**Which pressure gives the target lattice parameter c for MoP (WC type)**

To find out which pressure brought the lattice parameter c of MoP (WC type) to 3.198 Å (within 0.001 Å), I did a series of calculations in UPET with PET-OMAD-S. The calculations could only be run at 0, 2, 4, 6 and 8 GPa.

Starting at 0 GPa, I got 3.202 Å.

Since pressure usually shortens the lattice parameters and the current value was too high, the next run went to 4 GPa. That run gave 3.195 Å.

A straight line through the last two runs reached the target at about 2.3 GPa. The nearest available setting was 2 GPa, which gave 3.199 Å.

That matched the target of 3.198 Å within the tolerance, so I stopped.